Goal: the biaxial strain in its plane where ReMoS4 (single layer)'s mean nearest-neighbour distance comes to 2.3804 Å, within 0.0006 Å. Calculations are done with PET-OMAD-S in UPET 0.3.1. Runs are possible only at 0, +1, +2 and +3 %.

We begin at 0 % and get 2.3772 Å. The result is too low. Recall that stretching a crystal usually moves its atoms apart. We therefore try +1 % and get 2.3807 Å. That is close enough. The search took two runs.